## Adjusting the pressure to reach a set density in Sr2RhO4 (I4/mmm)

The pressure at which the density of Sr2RhO4 (I4/mmm) attains 5.92 g/cm³, within 0.02 g/cm³, was located by means of PET-OMat-S calculations in UPET 0.3.1. Runs are available at 0, 3, 6 and 9 GPa and at no other settings.

The first calculation, at 0 GPa, gave 5.78 g/cm³. The current result was too low, and given that pressure raises the density, the appropriate next setting was 6 GPa. This run returned 6.04 g/cm³. The last two results, joined by a straight line, point to about 3.2 GPa. A calculation at the nearest available setting, 3 GPa, gave 5.92 g/cm³. With this value inside the tolerance, the search was concluded.